The task is to find the strain along [0001] under uniaxial stress at which GaIn3P4 (R3m) has a band gap of 0.286 eV, within 0.007 eV. Each trial is a PBE calculation in VASP 6.6.1. The settings at which a run can be made are -1, 0, +1 and +2 %, and none besides.

The opening run is made at 0 %, and it returns 0.384 eV. Too high so far. To learn which way the value moves, we add a run at -1 %, which yields 0.426 eV. From a linear estimate, about +2.3 % should hit the target. The closest available setting is +2 %, and its result is 0.285 eV. We are within the tolerance, so the search is complete.